**Workflow record: maximum zone-centre phonon frequency without LO shift of HfTiO4 (I-4m2) controlled by biaxial strain in the (001) plane**

This search looked for the biaxial strain in the (001) plane that brought the maximum zone-centre phonon frequency without LO shift of HfTiO4 (I-4m2) to 662 cm⁻¹, with a tolerance of 3 cm⁻¹, using LDA in VASP. The workflow allowed runs at 0, +0.8, +1.6 and +2.4 % and at no other settings.

The first run, at 0 %, gave 703 cm⁻¹. A value that was too high came from the first run, which had used the setting at the end of the range. The search therefore continued with +1.6 % on the only side left, and this run gave 664 cm⁻¹. The result lay close enough to the target of 662 cm⁻¹, so the search stopped here.